The aim was to find the strain along [100] under uniaxial stress at which the volume per atom of Ni8W (I4/mmm) reached 10.95 Å³, within 0.01 Å³. Calculations with N12 in VASP were used. Runs were possible only at -2.4, -1.2, 0, +1.2 and +2.4 %.

The first run, at 0 %, gave 10.90 Å³. The last value came out too low. As stretching a crystal usually gives it more volume, the appropriate side was clear, and +1.2 % produced 10.95 Å³. The result fell inside the tolerance, so no further runs were made. The search took two runs.